Which of 11 crystals with the cubic perovskite structure has an elastic constant C44 of 18 GPa, within 3 GPa? Candidates are run in turn with MACE-MPA-0 in MACE.

The formation energy of each candidate is known from earlier calculations and is listed below.

| candidate | formation energy (eV/atom) |
|---|---|
| TiGeO3 | -2.08 |
| SrHfSe3 | -1.45 |
| BaTaO3 | -3.00 |
| MgTiO3 | -2.65 |
| BaZrO3 | -3.38 |
| ZrSnO3 | -2.41 |
| TaPbO3 | -2.21 |
| SrTiO3 | -3.30 |
| CaTiO3 | -3.23 |
| BaTiO3 | -3.22 |
| SrRuO3 | -1.89 |

Among crystals with the cubic perovskite structure, a higher formation energy has mostly gone with a lower elastic constant C44 in earlier results, and the search uses this to choose the next candidate.

First candidate: TiGeO3. Calculated elastic constant C44: 47 GPa. The value exceeds the target. Next is SrHfSe3, which has a higher formation energy (-1.45 eV/atom). Result: 20 GPa. The search ends here with this crystal. Total: two runs.